## Which pressure gives LiBO2 (P2_1/c) the wanted volume per atom?

For LiBO2 (P2_1/c), the task is to find the pressure at which the volume per atom comes to 9.2 Å³, give or take 0.2 Å³. The runs were done with PW91 in SIESTA. Keep in mind that we can only run the calculations at 0, 2, 4 and 6 GPa, so the answer has to be one of those settings.

The first run, at 0 GPa, gives 9.7 Å³. The current result is too high, and pressure lowers the volume per atom. Putting those two together, the next setting to try was 2 GPa. It gave 8.9 Å³. No setting hits the target. The results for 0 GPa and 2 GPa, which are neighbours in the range, bracket 9.2 Å³, but neither is within the tolerance. The closer of the two is 2 GPa, at 8.9 Å³. A straight line between them reaches 9.2 Å³ at about 1.3 GPa.